Task: among 9 crystals that contain germanium, find one with an elastic constant C13 of 154.07 GPa (tolerance 5.00 GPa). Method: PBE, in the unnamed plane-wave code, one candidate per run.

Mean nearest-neighbour distance of the candidates, from earlier calculations:

| candidate | structure | mean nearest-neighbour distance (Å) |
|---|---|---|
| SrCaGe2O6 | P4/mmm | 2.06 |
| Ge3Sn3N8 | P-6 | 1.91 |
| SiGe11 | P3m1 | 2.47 |
| Ge2Pb3C | P3m1 | 2.56 |
| Ge3TeS2 | P-3m1 | 2.78 |
| WGe2 | I4/mmm | 2.70 |
| SiGeO4 | P-42_1m | 1.80 |
| HfGeN2 | R-3m | 2.29 |
| Si2Ge | P3m1 | 2.39 |

In earlier results for crystals that contain germanium, the elastic constant C13 is mostly lower where the mean nearest-neighbour distance is larger. This is used to select among the candidates.

Run 1, Ge2Pb3C: 26.07 GPa.

Too low. Next candidate, smaller in mean nearest-neighbour distance: SiGeO4 (1.80 Å), with 165.95 GPa.

Estimate (straight line, last two results): mean nearest-neighbour distance of 1.86 Å. Remaining candidate closest to it: Ge3Sn3N8, 1.91 Å. Result: 40.76 GPa.

After three runs, the search ends without a match. The results and the search rule place the required mean nearest-neighbour distance between 1.80 Å and 1.91 Å, and none of the untried candidates falls in that range. The nearest value obtained is SiGeO4's, 165.95 GPa.